We searched for the biaxial strain in the (10-10) plane that brings the in-plane stress of Cu5AuSn6 (P-3m1) to −2.0 GPa within 0.4 GPa, using PBEsol in VASP. We can run at -3, -1.5, +1.5 and +3 % and at no other setting.

At +3 %, the starting value is 3.7 GPa. The value so far is too high. Since more stretching needs more tensile stress, the next setting is +1.5 %, which gives 1.9 GPa. A linear estimate from the last two runs puts the target at about −1.7 %, so we run the closest setting, −1.5 %, and get −2.2 GPa. The target, −2.0 GPa, is met within tolerance, and the search ends.